## The biaxial strain in the (001) plane at which SrI2 (fluorite) reaches a given mean nearest-neighbour distance

Let us ask at what biaxial strain in the (001) plane the mean nearest-neighbour distance of SrI2 (fluorite) equals 3.5194 Å, allowing a tolerance of 0.0040 Å. The answer comes from calculations with SevenNet-0, made in SevenNet 0.13.0. Only a discrete set of settings can be examined here, namely -1.5, 0, +1.5 and +3 %.

We begin at 0 % and obtain 3.4920 Å. It helps here to recall that stretching a crystal usually moves its atoms apart. The value obtained so far is too low, so the next run uses +3 %, on the side this indicates, and yields 3.5489 Å.

A linear estimate from the last two runs places the target near +1.4 %. We take the nearest available setting, +1.5 %, and obtain 3.5198 Å. The target of 3.5194 Å is thus met within the tolerance, and the search ends.